### Exercise: finding a wanted formation energy among crystals that contain nitrogen

There are 12 candidates, all of them crystals that contain nitrogen. We want one with a formation energy of -0.4744 eV/atom, accurate to 0.0600 eV/atom. The calculations use PET-OMAD-S, run in UPET. For each candidate, the volume per atom is known from earlier work. We list them here.

| candidate | structure | volume per atom (Å³) |
|---|---|---|
| YScAlN3 | Cc | 13.508 |
| YGa2BN4 | Pm | 11.105 |
| MgGeN2 | P3m1 | 11.986 |
| GaIn3Sb3N | Pmm2 | 27.221 |
| GaIn3AsN3 | Cm | 17.084 |
| HfGeSn2N4 | Cm | 15.195 |
| AlGa4As4N | R3m | 20.038 |
| ZrMoN2 | R-3m | 10.711 |
| Sc2Al3GaN6 | Cm | 9.547 |
| AlSbPN | P3m1 | 18.973 |
| MoPN3 | Amm2 | 13.257 |
| HgSnAsN | P3m1 | 22.112 |

Earlier results give us a guide for crystals that contain nitrogen. The volume per atom and the formation energy mostly rise together in them. So a larger volume per atom points to a higher formation energy.

The search begins with Sc2Al3GaN6, which gives -1.3295 eV/atom. The result falls short of the target. The next candidate should have a larger volume per atom. We take GaIn3AsN3, whose volume per atom is 17.084 Å³, and obtain 0.0506 eV/atom. The linear estimate gives a volume per atom of 14.217 Å³. The best match left is YScAlN3, at 13.508 Å³. The calculation gives -1.6346 eV/atom. A linear estimate from the last two results suggests a volume per atom of about 15.970 Å³. Among those left, HfGeSn2N4 is nearest, at 15.195 Å³. Its result is -0.4306 eV/atom. That is close enough to -0.4744 eV/atom. This crystal is our answer.